Which of 14 crystals that contain hafnium has a mean nearest-neighbour distance of 2.289 Å, within 0.010 Å? We answer this by calculating the mean nearest-neighbour distance of one candidate after another with r2SCAN+SOC in the unnamed plane-wave code. The candidates and their known mean atomic mass are as follows.

```
candidate,structure,mean atomic mass (u)
HfTi2N3,P2/m,52.71
ZrHfO4,I4_1/a,55.62
Hf3InN4,Pm-3m,88.29
ZrHf3N4,I4/mmm,85.34
ZrHfN,Cmmm,94.57
HfTi2C3,Immm,51.71
Hf3SnO8,I-42m,65.18
HfTi2WSi4,Pm,71.30
KHf2BiO6,Fm-3m,70.11
Hf3AlC2,P6_3/mmc,97.75
Hf2CN,Pmmn,95.75
ZrHf3O8,I-42m,62.89
Hf3TaC4,Pm-3m,95.56
HfSnO4,P-4m2,60.20
```

For crystals that contain hafnium, earlier results indicate that the mean nearest-neighbour distance is mostly larger where the mean atomic mass is higher. This trend guides the search.

1. HfTi2C3 is calculated first and gives a mean nearest-neighbour distance of 2.191 Å.
2. Being below the target, the result calls for a higher mean atomic mass. The next candidate, Hf3SnO8 at 65.18 u, gives 2.028 Å.
3. The result for Hf3SnO8 does not follow the expected trend and moves away from the target. The mean atomic mass is therefore not the sole influence, and further candidates are calculated. To raise the result, we select Hf3AlC2, with a higher mean atomic mass of 97.75 u. Its value is 2.379 Å.
4. Linear estimation from the last two results points to a mean atomic mass of about 89.40 u. We take Hf3InN4, whose mean atomic mass of 88.29 u is the closest available, and obtain 2.289 Å.

It is the crystal that was looked for, and the search ends here.